The target is a maximum zone-centre phonon frequency without LO shift of 246.59 cm⁻¹ for RuSi (CsCl type), with a tolerance of 3.00 cm⁻¹. The setting varied is strain along [110] under uniaxial stress. Each run is a PET-MAD-S 1.6 calculation in UPET. Only -3, -2, -1 and 0 % can be used as settings.

At -2 %, the first result is 283.49 cm⁻¹. The value is above the target. A second run at 0 % is needed to find the direction. It gives 246.77 cm⁻¹. The search ends here, after two runs. The result is within the tolerance.